Out of 13 crystals that contain barium, which one has a Debye temperature of 224 K, within 10 K? We calculate Debye temperature one candidate at a time with MACE-MPA-0 in MACE.

The table below collects the mean nearest-neighbour distance of the candidates, as found in earlier calculations.

```
candidate            mean nearest-neighbour distance (Å)
BaIrGe (P4/nmm)                                     2.80
BaTiAl2O6 (R-3)                                     1.98
Ba6SiGeO10 (I-42m)                                  2.17
Ba2Te3 (I4_1md)                                     3.21
BaAl2P2 (P6_3/mmc)                                  2.61
Ba2NbGaO6 (P4/mmm)                                  2.17
BaLi5 (P6/mmm)                                      3.15
BaZrAl4Au4 (P4mm)                                   2.69
Ba2NbFeO6 (Fm-3m)                                   2.21
BaCa3 (Fm-3m)                                       3.92
BaSrAl8 (C2/m)                                      2.83
BaPdSiGe2 (I4mm)                                    2.72
Ba2La2CuO6 (I4/mmm)                                 2.25
```

In crystals that contain barium, the trend from earlier results is that the Debye temperature is mostly lower where the mean nearest-neighbour distance is larger. We'll let that guide the choice.

Our first calculation is for BaCa3, and it gives 152 K.

Too low. Next is Ba2Te3, whose mean nearest-neighbour distance is smaller at 3.21 Å, and it gives 145 K.

So Ba2Te3 took us further from the target, even though mean nearest-neighbour distance said otherwise. Mean nearest-neighbour distance is only a rough guide, and the search continues. Since the result is below the target, we pick BaSrAl8 with its smaller mean nearest-neighbour distance of 2.83 Å. That gives 347 K.

A linear estimate from the last two runs points to a mean nearest-neighbour distance of around 3.06 Å. So next is BaLi5, at 3.15 Å, and the result is 222 K.

This one meets the target of 224 K within the tolerance, which makes it the crystal we were after.